I need the biaxial strain in the (0001) plane at which BaVSe3 (P6_3/mmc) has a maximum atomic spin moment of 1.22 μB, with a tolerance of 0.01 μB. To find it I ran PBE calculations in GPAW at several settings. Only the following settings can be run: -3, -1.5, 0, +1.5 and +3 %.

A first calculation at 0 % yields 1.13 μB. Too low. A single run gives no direction, so I added a run at +1.5 % and got 1.07 μB. The change went the wrong way, so the next setting is -1.5 %, on the opposite side. It yields 1.22 μB. That is within tolerance, so I stopped there.